Calculations with PBEsol in VASP determine the strain along [0001] under uniaxial stress that brings the mean nearest-neighbour distance of CoPd (R-3m) to 2.6052 Å within 0.0010 Å. Runs are possible only at -1.5, -1, -0.5 and 0 %.

The first run, at −1.5 %, gives 2.5827 Å. −1 % comes next, because the value is too low and stretching a crystal usually moves its atoms apart. It yields 2.5901 Å. The last two runs, joined by a straight line, put the target near +0.02 %. At 0 %, the closest setting available: 2.6050 Å. The search is complete after three runs, as this result lies within tolerance.